## Finding a target maximum zone-centre phonon frequency without LO shift among crystals that contain selenium

Among 12 crystals that contain selenium, the search looks for one with a maximum zone-centre phonon frequency without LO shift of 158.64 cm⁻¹ (within 8.00 cm⁻¹). Each candidate is calculated separately with PET-MAD-S 1.6 in UPET. Listed below is the mean nearest-neighbour distance for each candidate, known from calculations carried out earlier.

```
candidate          mean nearest-neighbour distance (Å)
MgBe4Se4S (Imm2)                                 2.246
Li2AlInSe4 (I-4)                                 2.463
Cd7Se5S2 (Immm)                                  2.774
Pb6Te3Se2S (C2/m)                                3.116
Ge2Sn2Te3Se (Cm)                                 2.840
InSe (rock salt)                                 2.933
ScPb2PSe6 (Fm-3m)                                2.658
Ge4Se3S (P4/mmm)                                 2.765
Mg6Te5Se (P-3m1)                                 2.927
LiBiSe2 (R-3m)                                   2.869
Cd5Se4S (Immm)                                   2.792
Bi2Sb2Te5Se (Pm)                                 3.005
```

Within crystals that contain selenium, previous results show an opposite trend between the two properties: as the mean nearest-neighbour distance increases, the maximum zone-centre phonon frequency without LO shift mostly decreases. The next candidate is chosen with this in mind.

Li2AlInSe4 is calculated first, with a result of 361.40 cm⁻¹.

That is above the target. The next candidate therefore has a larger mean nearest-neighbour distance: LiBiSe2, at 2.869 Å, which gives 226.93 cm⁻¹.

By a linear estimate from the last two results, the target corresponds to a mean nearest-neighbour distance near 3.075 Å. The closest remaining candidate is Pb6Te3Se2S (3.116 Å), which yields 162.57 cm⁻¹.

This is the crystal that was looked for, found after three runs.